At what strain along the line at right angles to a shortest lattice vector under uniaxial stress is the band gap of ZrPtS4 (single layer) equal to 0.662 eV, within 0.009 eV? We settle this with PBEsol calculations in GPAW. In this set of calculations, runs are possible at -2, -1, 0, +1 and +2 % and nowhere in between.

A first run at 0 % comes out at 0.707 eV.

This lies above the target. To see which way the value moves, we run at -1 % as well and get 0.661 eV.

That meets the target, so we stop after two runs.

Between the runs, interpolation suggests 0.662 eV is reached precisely at about -0.98 %.